This section determines, by LDA calculations in GPAW, the pressure that brings the lattice parameter c of ScInN2 (P4/mmm) to 4.4895 Å within 0.0080 Å. Runs can be performed at 0, 3, 6 and 12 GPa, and at no other setting.

Run 1: at 3 GPa, result 4.5320 Å.
The setting 12 GPa is chosen next, since the value so far is too high and pressure usually shortens the lattice parameters. The calculation at 12 GPa gives 4.4722 Å.
The target lies between the results at 3 GPa and 12 GPa, so the next run is at 6 GPa, between the two. It gives 4.5107 Å.
None of the available settings gives a result within the tolerance of the target value. The results for 6 GPa and 12 GPa, which are neighbours, enclose 4.4895 Å. The closer one belongs to 12 GPa and amounts to 4.4722 Å. Linear interpolation places the target at about 9.3 GPa.